The question was which of 10 point defects in crystals that contain molybdenum has a change in volume per atom of −0.6 %, to within 0.1 %. I calculated the change in volume per atom for one candidate at a time with PBE+D3(BJ) in VASP 6.6.1.

The table below gives the distance to the site's neighbours for each candidate, taken from earlier calculations.

| candidate | crystal structure | defect | mean distance to neighbours (Å) |
|---|---|---|---|
| TaMoSe4 | P-3m1 | I-doped, cell of 36 atoms | 2.7991 |
| W3MoSe4S4 | P-6m2 | As-doped, cell of 36 atoms | 2.5369 |
| WMoSe4 | P-6m2 | P-doped, cell of 24 atoms | 2.4111 |
| TaMo3Te2S6 | P-6m2 | Bi-doped, cell of 36 atoms | 2.9135 |
| WMo3S8 | Imm2 | Fe-doped, cell of 24 atoms | 2.3238 |
| Ta2WMoSe8 | Imm2 | 12.5% Sb | 2.9361 |
| Nb2WMoS8 | P3m1 | 16.7% Ta | 2.4467 |
| NbMoSe4 | P-6m2 | 25% Bi | 2.9819 |
| Mo2TeSeS2 | P3m1 | Br-doped, cell of 24 atoms | 2.6388 |
| NbW2MoS8 | P-6m2 | P-doped, cell of 36 atoms | 2.4248 |

For point defects in crystals that contain molybdenum, previous results suggest that where the distance to the site's neighbours is larger, the change in volume per atom is mostly larger too. I let that guide the search. For Nb2WMoS8 with 16.7% Ta, the first candidate, the change in volume per atom came out as 0.2 %. With the result too high, I turned to Fe-doped WMo3S8, which has a smaller distance to the site's neighbours (2.3238 Å), and obtained −0.6 %. So this is the crystal in question, and the search ended after two runs.